Among 10 crystals of space group P31m, we look for one whose bulk modulus is 65.9 GPa, to within 4.0 GPa. Each candidate is calculated separately with PET-OMat-S+D3(BJ), using UPET.

Earlier calculations provide the mean nearest-neighbour distance of every candidate, which we collect here.

| candidate | mean nearest-neighbour distance (Å) |
|---|---|
| Ga2In2TeSeS2 | 2.5457 |
| Cd6Te5Se | 2.7527 |
| Mg3SiSn2N6 | 1.9071 |
| Al2Ga9InN12 | 1.9408 |
| Mg3Zn3Te5Se | 2.6168 |
| Hg6TeS5 | 2.5847 |
| Al3In3SbAs3P2 | 2.4898 |
| Zn6TeS5 | 2.3534 |
| Al3Tl3Sb2AsP3 | 2.4832 |
| Cd6TeS5 | 2.5602 |

Earlier results for crystals of space group P31m show that those with a larger mean nearest-neighbour distance mostly have a lower bulk modulus. We use this to guide the choice of candidates.

1. We begin with Mg3Zn3Te5Se, which gives 42.9 GPa.
2. Since the value is too low, the next candidate should have a smaller mean nearest-neighbour distance. We take Al3Tl3Sb2AsP3, with 2.4832 Å, which gives 54.2 GPa.
3. The last two results give a linear estimate. The target should lie at a mean nearest-neighbour distance of about 2.3449 Å. Among those left, Zn6TeS5 is closest at 2.3534 Å. It yields 69.5 GPa.

That matches the target of 65.9 GPa, so this is the crystal we wanted, and the search is complete after three runs.